For GaP (zinc blende), the strain along [111] under uniaxial stress is varied until the uniaxial stress comes to 3.27 GPa, within 0.30 GPa. The calculations use r2SCAN in VASP. Only the settings -2, -1, +1 and +2 % are available for runs.

The search begins at -1 %, which gives -1.77 GPa.

Value too low. The correction follows from the fact that more stretching needs more tensile stress, so +2 % is run next and gives 3.34 GPa.

This is within the tolerance, and the search ends after two runs.

Between the runs, an interpolation puts exactly 3.27 GPa at about +1.96 %.